The task is to set the biaxial strain in the (001) plane so that the strain normal to the plane of SnO2 (rutile) is 0.6 %, give or take 0.1 %. We use PBE calculations in the unnamed code. Only the following settings are possible for the runs: -1.6, -0.8, +0.8 and +1.6 %.

We start at +1.6 %. The result is -1.0 %.

It is known that a crystal that is stretched in a plane usually gets thinner across it. The current value is too low, so the next setting was +0.8 %. This run gave -0.5 %.

The last two runs give a linear estimate of about -0.96 %. The nearest available setting is -0.8 %. It gives 0.6 %.

The target of 0.6 % is met at -0.8 %, with 0.6 %. In total we made three runs.

The table below lists all runs in the order they were made.

\begin{tabular}{lr}
\hline
strain (\%) & normal strain (\%) \\
\hline
1.6 & -1.0 \\
0.8 & -0.5 \\
-0.8 & 0.6 \\
\hline
\end{tabular}